Consider GaAg2BSe4 (I-4). Calculations with PBEsol in the unnamed plane-wave code are used to find the share of Se replaced by Te at which its mean nearest-neighbour distance equals 2.27 Å, to within 0.01 Å. The setting cannot be varied freely here, because results can be obtained at 0, 25, 50, 75 and 100 % and at no other values.

At 75 %, the starting point, the result is 2.34 Å.

Because the value is too high and one point fixes no direction, we take a second point at 25 %, where we find 2.27 Å. The result lies within the tolerance, and the search for 2.27 Å is complete after two runs.